### Screening crystals that contain calcium for a target minimum direct gap

Question: which of 9 crystals that contain calcium has a minimum direct gap of 7.1 eV, within 0.4 eV? The minimum direct gap is calculated with GLLB-SC in GPAW, one candidate at a time. The structures were relaxed beforehand with PBEsol, a different method.

Each candidate's mean atomic mass is known beforehand and listed below.

```
candidate         structure  mean atomic mass (u)
CaF2                   Pnma                  26.0
BaCa2F6               P-3m1                  36.8
CsCaF3     cubic perovskite                  46.0
Ca2SnO4                Pbam                  37.6
CaSb2O6               P-31m                  42.2
CaCdC2O6                R-3                  27.3
Ca3In2As4              Pnnm                  72.2
CaTi2PbO6            P4/mmm                  43.9
Ca3BiN                Pm-3m                  68.6
```

Among crystals that contain calcium, those whose mean atomic mass is higher have mostly shown a smaller minimum direct gap in earlier results. The search uses this as a guide.

First candidate: Ca3In2As4, with a minimum direct gap of 0.8 eV.

To go up, the next choice is CaTi2PbO6, whose mean atomic mass of 43.9 u is lower. It gives 3.1 eV.

The result is too low. Next comes CaCdC2O6, whose mean atomic mass is lower (27.3 u). It gives 7.1 eV.

With this result the search has found its crystal, after three runs.